**Selection of a crystal by density among crystals of space group P4/mmm that contain antimony**

This section searches 11 crystals of space group P4/mmm that contain antimony for a density of 6.550 g/cm³, within 0.200 g/cm³. Calculations are done individually with UPET 0.3.1, using PET-MAD-S 1.6.

For all candidates the mean atomic mass is available in advance:

| candidate | mean atomic mass (u) |
|---|---|
| GaSb | 95.74 |
| K2TaSbO6 | 47.69 |
| Cs2AgSbCl6 | 70.81 |
| Pb2SbI | 165.76 |
| InPb2SbO6 | 74.70 |
| Sb | 121.76 |
| Cs2NaSbCl6 | 62.33 |
| Ba2InSbO6 | 60.72 |
| Li3Sb | 35.65 |
| MgZn3Sb2S | 70.86 |
| Al2SbAs | 62.66 |

Among crystals of space group P4/mmm that contain antimony, a higher mean atomic mass has mostly been found together with a higher density in earlier results. This trend is used to select candidates. The search starts with Al2SbAs, which gives 4.949 g/cm³. Too low. Moving to a higher mean atomic mass, the next run is GaSb (mean atomic mass 95.74 u), with a result of 6.615 g/cm³. The crystal therefore matches the target, and no further candidates are needed.